Screening films that contain magnesium for a target surface energy

The goal is a surface energy of 0.664 J/m², to within 0.040 J/m², among 11 films that contain magnesium. Candidates are calculated one after another with PBE in Quantum ESPRESSO 7.5. The mean nearest-neighbour distance of each candidate is known from earlier calculations:

| candidate | crystal structure | film | mean nearest-neighbour distance (Å) |
|---|---|---|---|
| MgZn4CdO6(010) | Cm | 10.0 Å | 1.967 |
| MgZnO2(110) | P4/mmm | 6.4 Å | 2.133 |
| MgSiN2(100) | Pna2_1 | 5.3 Å | 1.751 |
| Mg3Zn2O5(110) | I4/mmm | 8.6 Å | 2.121 |
| MgCdTe2(11-20) | P3m1 | 7.0 Å | 2.782 |
| Mg3Au(0001) | P6_3/mmc | 8.6 Å | 2.785 |
| MgTiCu2(110) | P4/mmm | 6.6 Å | 2.601 |
| LiMgHgPd(110) | F-43m | 6.9 Å | 2.746 |
| MgZnF4(100) | Cmmm | 10.1 Å | 1.998 |
| MgTiN2(001) | Pnma | 10.7 Å | 1.963 |
| MgTe(10-10) | wurtzite | 12.0 Å | 2.762 |

In earlier results for films that contain magnesium, mean nearest-neighbour distances and surface energies mostly move in opposite directions: a larger mean nearest-neighbour distance, a lower surface energy. The selection follows this trend.

MgCdTe2(11-20) comes first and gives 0.244 J/m². Since that is too low, MgTiCu2(110), with a smaller mean nearest-neighbour distance of 2.601 Å, is next. Result: 1.369 J/m². A straight line through the last two results puts the target at a mean nearest-neighbour distance of about 2.714 Å. Nearest among the rest is LiMgHgPd(110) (2.746 Å), which gives 0.844 J/m². Too high, so next comes a crystal with a larger mean nearest-neighbour distance: MgTe(10-10), at 2.762 Å. It gives 0.284 J/m². The search stops here. To reach the target of 0.664 J/m², the crystal should have a mean nearest-neighbour distance between 2.746 Å and 2.762 Å. No untried candidate lies in this window. The nearest value came from LiMgHgPd(110): 0.844 J/m².